This brief looks for the strain along [100] under uniaxial stress at which CaMnSeS (Cm) has a band gap of 0.491 eV, to within 0.004 eV. The calculations use PBEsol and are run with GPAW 26.7.0. For reference, the available settings are -1.6, -0.8, 0, +0.8 and +1.6 %, and no others.

At -1.6 %, the first calculation yields 0.545 eV.

A value above the target at the outermost setting leaves settings on one side only. The next, 0 %, yields 0.504 eV.

A linear estimate based on the two most recent runs points to about +0.51 %. Running at the nearest setting, +0.8 %, gives 0.482 eV.

The search ends without a match. The target of 0.491 eV lies between the results for 0 % and +0.8 %, two neighbouring settings, but neither is within the tolerance. The closest is +0.8 %, with 0.482 eV. A straight line between the two results reaches the target at about +0.47 %.